Which of 10 crystals that contain silver has a mean nearest-neighbour distance of 1.944 Å, within 0.020 Å? To answer this, the mean nearest-neighbour distance was calculated one candidate at a time using PBE in SIESTA 5.4.2. Each candidate is listed below together with its mean atomic mass, which was known in advance.

| candidate | structure | mean atomic mass (u) |
|---|---|---|
| LiAg3Br4 | C2/m | 81.27 |
| K3Cr2AgO8 | P-3m1 | 32.65 |
| CoAgSi2 | Pmn2_1 | 55.74 |
| Ga2Cu3Ag3 | P-6m2 | 81.71 |
| NiAg2Sn | Pmmn | 98.29 |
| CuAgSi | P6_3/mmc | 66.50 |
| VAg3 | Cu3Au type | 93.64 |
| AgRu3 | Cmmm | 102.77 |
| K2AgSb | Cmcm | 76.96 |
| AgPt3 | Cmmm | 173.28 |

The choice of candidates was guided by earlier results for crystals that contain silver, which show that those with a higher mean atomic mass mostly have a larger mean nearest-neighbour distance as well. The first candidate is CoAgSi2, whose mean nearest-neighbour distance comes out as 2.365 Å. This is too high, so the next candidate should have a lower mean atomic mass: K3Cr2AgO8, with a mean atomic mass of 32.65 u, which gives 1.939 Å. This value is sufficiently close to the target, so this crystal is the one the search was aiming for.